Which of 12 crystals of space group P2_13 has a longitudinal speed of sound of 3.7 km/s, within 0.1 km/s? We calculate the longitudinal speed of sound candidate by candidate with MACE-MPA-0 in MACE 0.3.16. Each candidate comes with a known mean atomic mass, as listed here:

```
candidate  mean atomic mass (u)
SnSO                      55.59
HfSO                      75.52
ZrSO                      46.43
FeSi                      41.97
IrSi                     110.15
PdSnSe                   101.37
ZrTeO                     78.27
PdSeS                     72.48
NiSnSe                    85.46
NiSi                      43.39
PdSi                      67.25
RuSi                      64.58
```

Among crystals of space group P2_13, a higher mean atomic mass has mostly gone together with a lower longitudinal speed of sound in earlier results, and the search makes use of this.

For PdSeS, the first candidate, we obtain a longitudinal speed of sound of 3.9 km/s. Too high. Next comes HfSO, with a higher mean atomic mass of 75.52 u. We obtain 5.1 km/s. The result for HfSO moves away from the target, against the rule of thumb. The mean atomic mass is not all that counts. We continue the search. To lower the result, we pick PdSnSe, whose mean atomic mass is higher at 101.37 u. The calculation gives 3.7 km/s. With its value inside the tolerance around the target of 3.7 km/s, this crystal completes the search after three runs.